Target: a minimum direct gap of 3.249 eV ± 0.030 eV for SiC (wurtzite). Setting varied: thickness of a hydrogen-capped film with (10-10) faces. Method: PBE+D3 in CP2K. Lattice parameters and atomic positions were fixed at the values from a PBE relaxation. Runs are available only at 5.4, 8, 10.7 and 13.4 Å.

A first calculation at 10.7 Å yields 3.118 eV. The value falls short of the target. With a single point the direction is unknown, so the next run is at 5.4 Å, giving 3.595 eV. With the target bracketed by 5.4 Å and 10.7 Å, the setting 8 Å between them comes next. It yields 3.268 eV. This is within the tolerance, and the search ends.

The complete set of runs, in the order they were made, appears in the table below.

```
thickness (Å)  minimum direct gap (eV)
10.7                             3.118
5.4                              3.595
8                                3.268
```